The target is a minimum direct gap of 1.20 eV, within 0.10 eV, among 14 crystals that contain magnesium. We evaluate the candidates singly with r2SCAN in GPAW 26.7.0. The known mean atomic mass of all candidates appears in the table below.

| candidate | structure | mean atomic mass (u) |
|---|---|---|
| MgCdHgSe3 | P3m1 | 96 |
| Mg5ZnO6 | P31m | 24 |
| MgGeAs2 | I-42d | 62 |
| Mg5HgS6 | P3m1 | 43 |
| Mg4TeSe3 | Pm-3m | 58 |
| Mg3ZnTe4 | P-43m | 81 |
| MgZnS2 | P4/mmm | 38 |
| Mg2PBr | P-6m2 | 40 |
| MgCd2HgS4 | P3m1 | 72 |
| Mg3ZnTe4 | Cmmm | 81 |
| MgZrO3 | P4mm | 33 |
| LaMgAlO4 | I4mm | 36 |
| MgZnO2 | Pm | 30 |
| MgSc2SnO6 | Imm2 | 33 |

Among crystals that contain magnesium, a higher mean atomic mass mostly goes with a smaller minimum direct gap, according to earlier results. The search uses this to pick the next candidate.

1. For MgSc2SnO6, the first candidate, we obtain a minimum direct gap of 2.19 eV.
2. Since the value lies above the target, we choose a higher mean atomic mass and calculate Mg4TeSe3 (58 u), which gives 1.86 eV.
3. Too high. The next candidate, MgCd2HgS4, has a higher mean atomic mass (72 u) and yields 1.23 eV.

It is the crystal the search is after, so no further candidate is checked.